The band gap of HfSnO4 (Cmmm) as a function of the biaxial strain in the (001) plane

A search was made for the biaxial strain in the (001) plane at which the band gap of HfSnO4 (Cmmm) equals 2.42 eV to within 0.01 eV, using PBE as implemented in FLEUR. The crystal structures used in these calculations had previously been relaxed with PBEsol. Calculations are available only at 0, +0.8, +1.6 and +2.4 %, so the search is confined to these settings.

At +0.8 %, the initial run yields 2.35 eV. This is too low, and a single run does not show in which direction to move, so a second calculation is made at 0 %. It gives 2.42 eV. This is close enough to the target of 2.42 eV, and the search ended after two runs.